I searched 9 sheets that contain tin for an effective hole mass of 1.863 mₑ within 0.060 mₑ. The effective hole mass of each candidate was computed individually with r2SCAN+D3(BJ) in the unnamed code. Earlier calculations provide the following values of the band gap for the candidates.

| candidate | form | band gap (eV) |
|---|---|---|
| Sn4Se5S3 | single layer | 1.17 |
| MgSn5O6 | 2 layers | 1.17 |
| BaSnF4 | 2 layers | 3.81 |
| SnS2 | 3 layers | 1.84 |
| ZnSnSe2 | single layer | 1.54 |
| ZnSn3O4 | 3 layers | 1.49 |
| Ga2SnI6 | single layer | 2.61 |
| Sn2O3 | single layer | 2.41 |
| Sn4Se7S | single layer | 1.12 |

Earlier results show a tendency among sheets that contain tin: a larger band gap mostly goes with a larger effective hole mass. This served as a guide for the choice.

A first calculation for ZnSn3O4 gave 0.917 mₑ. To bring the value up, I chose Sn2O3, whose band gap is larger at 2.41 eV. Its result was 0.952 mₑ. This is too low, so I turned to a crystal with a larger band gap: BaSnF4, whose band gap is 3.81 eV. It gave 1.878 mₑ. This crystal is the one that was sought, and the search ended after three runs.